We want to find the strain along [100] under uniaxial stress at which GaInTe2 (I222) attains a mean nearest-neighbour distance of 2.9179 Å, to within 0.0007 Å. This is done with a series of calculations using PET-OMat-S in UPET 0.3.1. A run is possible at each of -1, 0, +1 and +2 %, and these are the only settings we can use.

At 0 %, the initial run gives a value of 2.9123 Å.

The result up to this point is too low. It is known that stretching a crystal usually moves its atoms apart, so the setting has to be shifted accordingly, and with +2 % the calculation gives 2.9198 Å.

The target lies between the results at 0 % and +2 %, so the next run is at +1 %, between the two. It gives 2.9176 Å.

This meets the target of 2.9179 Å within the tolerance, and so the search is finished.

The runs, interpolated, put the setting for exactly 2.9179 Å at approximately +1.14 %.